The question was at which strain along [1-100] under uniaxial stress the volume per atom of Sc2AlN3 (P-3m1) would reach 10.686 Å³, within 0.009 Å³, and we answered it with MACE-MPA-0 calculations in MACE. Only the settings 0, +1, +2 and +3 % are admissible for the calculations.

We started at 0 % and got 10.506 Å³. Since stretching a crystal usually gives it more volume, and our value was too low, we went to +2 % next. It came out at 10.623 Å³. A straight line through the last two runs reached the target at about +3.1 %. The nearest setting available was +3 %, and it gave 10.684 Å³. This result was close enough to the target of 10.686 Å³, and the search ended after three runs.